**Adjusting the strain along [100] under uniaxial stress until InAlN2 (P-4m2) has the wanted maximum zone-centre phonon frequency without LO shift**

At what strain along [100] under uniaxial stress does InAlN2 (P-4m2) reach a maximum zone-centre phonon frequency without LO shift of 641 cm⁻¹, to within 1 cm⁻¹? I run r2SCAN calculations in the unnamed plane-wave code to answer that. Keep in mind that the setup allows 0, +1, +2 and +3 % and nothing else.

I start at 0 % and get 648 cm⁻¹. The first run was made at an extreme of the available settings, and the value obtained was too high. Only the settings on one side therefore remain, and +1 % is taken next. It gives 641 cm⁻¹. That result is close enough to 641 cm⁻¹, and the search ends after two runs.